Question for this entry: at which biaxial strain in the (100) plane does the band gap of ZnBeTeSe (Pmm2) come to 1.27 eV (within 0.02 eV)? I answer it with PBE+D3(BJ) runs in the unnamed code. Runs are possible at 0, +1.2, +2.4 and +3.6 % and at no other setting.

First setting tried: 0 %. Result: 1.45 eV. My starting point was already at the end of the range, and the result there was too high. That leaves only one direction to go, so the next run was +1.2 %, which gave 1.32 eV. Right direction, not far enough. Next is +2.4 %, further on, which gives 1.20 eV. Neither +1.2 % nor +2.4 % gets within tolerance of the target, although 1.27 eV lies between their results and they are adjacent settings. I note +1.2 % as the closest, with 1.32 eV. A straight line through both results crosses 1.27 eV at about +1.7 %.